In this exercise we look among 8 crystals of space group Cm for one with a Debye temperature of 165.55 K, within 4.00 K. The Debye temperature is calculated for one candidate at a time with Stillinger-Weber in LAMMPS 22 Jul 2025. Earlier calculations already give the mean nearest-neighbour distance for each candidate, as listed in the following table.

```
candidate       mean nearest-neighbour distance (Å)
ZnCdHg2Te4                                    2.729
ZnCd3HgS5                                     2.457
ZnCd3HgSe5                                    2.558
Zn4TeS3                                       2.398
ZnHg3Se4                                      2.546
ZnCd3HgTe5                                    2.740
Zn3Cd5Te2Se2S4                                2.477
ZnCd3TeSe2S                                   2.520
```

Since earlier results for crystals of space group Cm show that those with a larger mean nearest-neighbour distance mostly have a lower Debye temperature, we let the mean nearest-neighbour distance guide our choice. We begin the search with ZnCd3TeSe2S, obtaining a Debye temperature of 258.75 K. Because the value is above the target, we look for a larger mean nearest-neighbour distance and take ZnCdHg2Te4 (2.729 Å). Its result is 164.27 K. That makes this crystal the one sought, and no further candidates need to be checked.